We now use VASP and PBEsol to find out at what biaxial strain in the (001) plane the strain normal to the plane of Al2CoNi (Pm) comes to 0.4 %, allowing a tolerance of 0.1 %. We are limited to a fixed set of settings here, namely -1.6, -0.8, +0.8 and +1.6 %, so no other values can be chosen.

We begin at -1.6 %, which gives 0.9 %. With the value currently too high, we can use the fact that a crystal that is stretched in a plane usually gets thinner across it. This points us to +0.8 %, which gives -0.4 %. Fitting a straight line to the last two runs puts the target at about -0.68 %. Running at the nearest available setting, -0.8 %, we obtain 0.4 %. This is within the tolerance, so the search ends here.